The mean nearest-neighbour distance of Mg2Ni (P6_222) as a function of biaxial strain in the (10-10) plane

The aim was to find the biaxial strain in the (10-10) plane at which the mean nearest-neighbour distance of Mg2Ni (P6_222) came to 2.623 Å, within 0.002 Å. The runs used PBEsol in the unnamed plane-wave code. Only a fixed set of settings was available for the simulations: -2.4, -1.2, 0, +1.2 and +2.4 %.

The first run, at 0 %, gave 2.617 Å. With the current value too low, the search drew on a basic fact: stretching a crystal usually moves its atoms apart. Following it, the next run was made at +1.2 % and gave 2.624 Å. That settled it. The result lay within the tolerance, and two runs had been enough. Interpolated from the runs, the setting for exactly 2.623 Å came out at about +1.03 %.